The aim was an elastic constant C11 of 442.3 GPa for ScGaN2 (R-3m), within 2.0 GPa, by varying the biaxial strain in the (0001) plane. Calculations used PBEsol in Quantum ESPRESSO. Only -0.5, 0, +0.5 and +1 % are available as settings for the runs.

A first calculation at 0 % yields 429.8 GPa. This is too low. To find the direction, we made a second run at +0.5 %, which gives 416.2 GPa. From a straight line through the last two results, the target lies at about -0.46 %. At -0.5 %, the closest setting, the value is 443.6 GPa. The target was 442.3 GPa, and this result is within the tolerance. The search ended after three runs.